The aim was a maximum zone-centre phonon frequency without LO shift of 335.9 cm⁻¹ for MgCdTeS (P3m1), within 0.5 cm⁻¹, by adjusting the biaxial strain in the (0001) plane. All runs were PET-OMAD-S calculations in UPET 0.3.1. I should mention that I'm limited to 0, +1, +2 and +3 %, and runs at any other setting aren't possible.

At 0 %, the starting point, the result was 341.1 cm⁻¹.

The first run used a setting at one end of the range, and its result was too high. That leaves only the settings on one side, so I tried +2 % next, which gave 333.9 cm⁻¹.

Drawing a straight line through the last two results gives about +1.4 % for the target. The closest setting I could use was +1 %, and there the result was 335.8 cm⁻¹.

That falls within the tolerance, so no further runs were needed.